## Crystals of space group Ibam screened by band gap

Among 8 crystals of space group Ibam, a crystal with a band gap of 2.353 eV, within 0.050 eV, was sought. Candidates were calculated one after another with LDA in CP2K 2026.2. The mean nearest-neighbour distance of each candidate was known from earlier calculations and is listed in the table below.

| candidate | mean nearest-neighbour distance (Å) |
|---|---|
| Na2CaSe2 | 2.777 |
| SiSe2 | 2.279 |
| ZnSiO3 | 1.675 |
| Na2MgSe2 | 2.657 |
| Na2CdSe2 | 2.715 |
| SiS2 | 2.123 |
| GeTe | 2.744 |
| Na2ZnSe2 | 2.606 |

Among crystals of space group Ibam, a larger mean nearest-neighbour distance had mostly gone with a smaller band gap in earlier results, and the candidates were chosen accordingly. First, GeTe was calculated, giving 0.000 eV. A result that low called for a smaller mean nearest-neighbour distance. The next candidate, ZnSiO3, with a mean nearest-neighbour distance of 1.675 Å, gave 3.577 eV. Following a straight line through the two latest results, the target lay at a mean nearest-neighbour distance of about 2.041 Å. SiS2, at 2.123 Å, was the nearest of those left and gave 2.329 eV. With this result, the crystal that had been sought was found after three runs.